The task is to find a crystal with a volume per atom of 9.41 Å³, within 0.60 Å³, among 13 crystals of space group P6_3/m. The volume per atom of each candidate is computed separately with PBEsol in Quantum ESPRESSO 7.5.

For all candidates, the mean atomic mass is available beforehand:

| candidate | mean atomic mass (u) |
|---|---|
| LaCl3 | 61 |
| YCl3 | 49 |
| Ba3FeN3 | 73 |
| SiP2O7 | 20 |
| SiAs2O7 | 29 |
| KMo3Te3 | 101 |
| Sr3AlN3 | 47 |
| LaI3 | 130 |
| TlMo3Te3 | 125 |
| V3S4 | 40 |
| SiN2O7 | 17 |
| Ba4Nb2O9 | 59 |
| Sr3FeN3 | 52 |

The choice is guided by a trend seen in earlier results for crystals of space group P6_3/m: a higher mean atomic mass mostly comes with a larger volume per atom.

1. For Sr3AlN3, the first candidate, the calculation gives 18.71 Å³.
2. The value exceeds the target, so the choice moves to a lower mean atomic mass. SiN2O7 (17 u) gives 9.73 Å³.

The result meets the target of 9.41 Å³, so this is the crystal that was looked for.